Searching crystals that contain zinc for a target elastic constant C13

Among 9 crystals that contain zinc, one with an elastic constant C13 of 17.76 GPa is sought. The tolerance is 0.70 GPa. Candidates are calculated one after the other with PBE in Quantum ESPRESSO 7.5. The formation energy of every candidate is known from earlier calculations. It is listed below.

| candidate | structure | formation energy (eV/atom) |
|---|---|---|
| MgZn2CdS4 | P3m1 | −0.9145 |
| ZnSe | wurtzite | −0.7004 |
| ZnSnO3 | R32 | −1.4736 |
| MgZn2CdTe4 | P3m1 | −0.5534 |
| ZnCdHgS3 | P3m1 | −0.5154 |
| ZnBeS2 | P3m1 | −0.8844 |
| Zn3Te2Se | P3m1 | −0.5171 |
| Zn2CdHgS4 | P3m1 | −0.5835 |
| ZnGaInTe4 | I-4 | −0.3753 |

Earlier results cover crystals that contain zinc. In them, a lower elastic constant C13 usually accompanies a higher formation energy. That trend guides which candidate comes next. The search starts with ZnCdHgS3. The result is 37.60 GPa. That is too high. The next candidate has a higher formation energy. It is ZnGaInTe4, with a formation energy of −0.3753 eV/atom. It gives 17.55 GPa. This is the crystal sought. The search is complete.